The aim is to find, among 11 crystals with the rock-salt structure, one whose density of states near the Fermi level comes to 1.71 states/eV per atom, within 0.03 states/eV per atom. I ran LDA (VWN) in FLEUR for one candidate at a time. All structures come from an earlier relaxation with r2SCAN, and I used them as they were. For all candidates the mean atomic mass was known beforehand, as listed here.

```
candidate,mean atomic mass (u)
VCl,43.20
CdTe,120.00
LaP,84.94
NbS,62.48
SiSn,73.40
LaSb,130.34
ZnS,48.72
ZnSe,72.18
ZnTe,96.49
BeTe,68.31
VH,25.98
```

I chose candidates using a trend from earlier results for crystals with the rock-salt structure. Within this group, a higher mean atomic mass is mostly accompanied by a lower density of states near the Fermi level.

First I calculated CdTe and got 0.47 states/eV per atom.

Since the result was too low, the next candidate needed a lower mean atomic mass. I chose VCl, with 43.20 u, and got 1.69 states/eV per atom.

That is the crystal I was looking for: VCl, with 1.69 states/eV per atom, found in two runs.